Task: find the share of Cu replaced by Ag at which CuCSN (R3m) has a mean nearest-neighbour distance of 1.523 Å, give or take 0.004 Å. Each run uses r2SCAN-L in VASP. Bear in mind that the runs are limited to 0, 33.3, 66.7 and 100 %.

A first calculation at 0 % gives 1.473 Å. Starting at an extreme setting gave a value that was too low. Only one direction is now open. The next run uses 33.3 % and returns 1.498 Å. Fit a straight line to the last two points. It meets the target at about 67 %. So the next run is at 66.7 %, the nearest setting, and gives 1.523 Å. That lies within the tolerance. The search is complete after three runs.

For reference, the runs are set out below in the order in which they were done.

| share replaced (%) | mean nearest-neighbour distance (Å) |
|---|---|
| 0 | 1.473 |
| 33.3 | 1.498 |
| 66.7 | 1.523 |